**Solution: choosing one of the crystals that contain zinc by its minimum optical phonon frequency**

I want to find, among 10 crystals that contain zinc, one with a minimum optical phonon frequency of 157.7 cm⁻¹ within 6.0 cm⁻¹. Each candidate is calculated separately with PET-OMat-S in UPET. I start from the bulk moduli found in earlier calculations, listed here for each candidate.

```
candidate             bulk modulus (GPa)
ZnNiC2O6 (R-3)                       121
NaZnP (half-Heusler)                  47
Zn2Cd2Te3Se (P3m1)                    39
NaScZn4P4 (P2/m)                      69
ZnIn3Pt2 (R3m)                        88
Zn4SnS5 (R3m)                         61
MgZnCd2S4 (P3m1)                      56
MgZn2HgTe4 (Cm)                       37
ZnBe4Pd (F-43m)                      142
Mg2Zn5CdTe8 (R3m)                     39
```

In earlier results for crystals that contain zinc, the minimum optical phonon frequency is mostly higher when the bulk modulus is higher. This tells me which candidate to try.

For ZnBe4Pd, my first candidate, I obtain 178.9 cm⁻¹. To bring the value down I need a lower bulk modulus, so I calculate ZnIn3Pt2 (88 GPa) and find 41.9 cm⁻¹. The result is below the target. Next I try ZnNiC2O6, whose bulk modulus is higher (121 GPa), and obtain 162.8 cm⁻¹. That matches the target of 157.7 cm⁻¹ within the tolerance, so I stop here.